Screening crystals that contain manganese for a given maximum atomic spin moment

Among 13 crystals that contain manganese, which one has a maximum atomic spin moment of 4.148 μB, within 0.100 μB? PBEsol calculations in SIESTA are run for one candidate at a time.

Known volume per atom, taken from earlier calculations, per candidate:

| candidate | structure | volume per atom (Å³) |
|---|---|---|
| ZrMn2SnO6 | R3 | 12.0 |
| MnPb | CsCl type | 21.2 |
| MnWAsP | P3m1 | 14.3 |
| MnO2 | fluorite | 8.8 |
| MnHgTe2 | R3m | 32.6 |
| MnO2 | I4_1/amd | 10.2 |
| MnFeSb2O6 | R3 | 11.7 |
| MnCuSe2 | P3m1 | 22.0 |
| LaMnAg2 | P4/mmm | 20.4 |
| MnCoNi2B2 | Fmm2 | 8.6 |
| ScMn3S4 | R-3m | 16.2 |
| MnFeNiPd | Pmmm | 12.4 |
| MnFe2Ni9 | P-3m1 | 10.6 |

Earlier results for crystals that contain manganese show that a larger volume per atom mostly goes with a larger maximum atomic spin moment. This guides the choice.

MnFeSb2O6 is calculated first. It gives 3.530 μB.

Below the target. A larger volume per atom is needed, so ScMn3S4 comes next, with 16.2 Å³. Its result is 4.107 μB.

This crystal meets the target. Done.